For SiC (P3m1), the pressure was sought at which the lattice parameter c equals 12.34 Å, within 0.01 Å. The answer was obtained from Tersoff calculations in LAMMPS 22 Jul 2025. Runs can only be carried out at the following settings: 0, 2.5, 5 and 7.5 GPa.

A value of 12.47 Å was obtained from the first run, at 0 GPa. Because the result so far was too high and pressure usually shortens the lattice parameters, 5 GPa was chosen next. It gave 12.39 Å. The last two runs, joined by a straight line, reach the target at about 8.1 GPa. The run at 7.5 GPa, the nearest available setting, gave 12.34 Å. This lies within the tolerance, and the search was stopped after three runs.